# Searching crystals of two elements for a target maximum zone-centre phonon frequency without LO shift

To determine which of 8 crystals of two elements has a maximum zone-centre phonon frequency without LO shift of 713 cm⁻¹ (tolerance 20 cm⁻¹), successive PBE calculations were performed in GPAW 26.7.0, one candidate at a time.

The table below gives the mean nearest-neighbour distance of every candidate as known from previous calculations.

| candidate | structure | mean nearest-neighbour distance (Å) |
|---|---|---|
| Al2Sn | CdI2 type | 2.9106 |
| AuCl | P6_3/mmc | 2.4962 |
| CsH | CsCl type | 3.3327 |
| CaO2 | I4/mmm | 1.8242 |
| MnAu2 | I4/mmm | 2.7904 |
| Al2O3 | R-3c | 1.8805 |
| Si5Sn | P3m1 | 2.4027 |
| Sr3Hg | Fm-3m | 3.7547 |

The selection relied on a trend seen in earlier results for crystals of two elements, in which a larger mean nearest-neighbour distance usually accompanies a lower maximum zone-centre phonon frequency without LO shift.

1. We began with Sr3Hg, for which the maximum zone-centre phonon frequency without LO shift was calculated to be 110 cm⁻¹.
2. To raise the value, a candidate with a smaller mean nearest-neighbour distance was selected. Si5Sn, with 2.4027 Å, gave 478 cm⁻¹.
3. With the result below the target, the search moved to Al2O3, whose mean nearest-neighbour distance is smaller at 1.8805 Å, and obtained 720 cm⁻¹.

As the value lies within the tolerance, this is the crystal sought, found after three runs.